Sought: the strain along [001] under uniaxial stress at which the density of DyAs (rock salt) reaches 7.852 g/cm³, within 0.020 g/cm³. This is answered by calculations with PET-OMat-S in UPET 0.3.1. Runs are restricted to the settings -2.4, -1.2, 0, +1.2 and +2.4 %.

The search begins at −1.2 %, which gives 8.062 g/cm³. The value so far is too high. Since stretching a crystal usually lowers its density, 0 % was run next. It gave 7.986 g/cm³. A linear estimate from the last two runs puts the target near +2.1 %. The closest setting available is +2.4 %, which gives 7.840 g/cm³. The target of 7.852 g/cm³ is met within the tolerance. The search is complete after three runs.